The biaxial strain in the (0001) plane at which NbSi5C6 (P3m1) reaches a set volume per atom

This section looks for the biaxial strain in the (0001) plane that gives NbSi5C6 (P3m1) a volume per atom of 11.10 Å³, within 0.03 Å³. All runs use PBEsol in the unnamed plane-wave code. Calculations are available only at -1.6, -0.8, 0, +0.8 and +1.6 %.

The first run is at 0 %. It gives 10.93 Å³. A result that is too low calls for a change of setting. The change is chosen because stretching a crystal usually gives it more volume. +0.8 % is taken next. It yields 11.08 Å³. The result matches the target of 11.10 Å³ within the tolerance. No further run is needed.